This memo records a search among 12 films with (100) faces for an electron affinity of 3.4 eV within 0.1 eV, calculating one candidate at a time with PBEsol in Quantum ESPRESSO. Candidate band gaps from earlier calculations are tabulated below.

| candidate | crystal structure | film | band gap (eV) |
|---|---|---|---|
| HfTiO4(100) | Pmn2_1 | 7.8 Å | 4.0 |
| Mg3H2Cl4(100) | I4/mmm | 14.6 Å | 4.0 |
| GaAlN2(100) | P-4m2 | 14.1 Å | 2.1 |
| AlGa4N5(100) | I-4 | 14.1 Å | 0.2 |
| La2AlGaO6(100) | I4/m | 10.8 Å | 3.3 |
| Al4GaP5(100) | Imm2 | 7.7 Å | 1.3 |
| MgZn3O4(100) | Imm2 | 3.5 Å | 1.7 |
| ScAlGa2O6(100) | – | 12 Å, Sc at the surface | 3.5 |
| AlGa2As2N(100) | Imm2 | 3.7 Å | 0.4 |
| MgCd4Se5(100) | I-4m2 | 6.4 Å | 1.5 |
| Si3Ge(100) | Fmm2 | 7.8 Å, H-capped | 1.2 |
| HfNbNO3(100) | P2_1 | 5.0 Å | 2.3 |

Guide for films with (100) faces: a larger band gap mostly means a smaller electron affinity, according to earlier results.

The search starts with Si3Ge(100), which gives 3.6 eV. The result is above the target, so the next candidate has a larger band gap: MgCd4Se5(100), at 1.5 eV. It gives 4.1 eV. The rule of thumb fails for MgCd4Se5(100), whose result moved away from the target. The band gap is not the sole influence. Further candidates follow. Since the value exceeds the target, HfNbNO3(100) is chosen next for its larger band gap of 2.3 eV. Result: 4.7 eV. The value for HfNbNO3(100) is further from the target than before, which the rule of thumb does not predict. Other factors besides the band gap apply, and the search proceeds. Since the value exceeds the target, HfTiO4(100) is chosen next for its larger band gap of 4.0 eV. Result: 3.4 eV. This crystal is the one sought. The search is complete.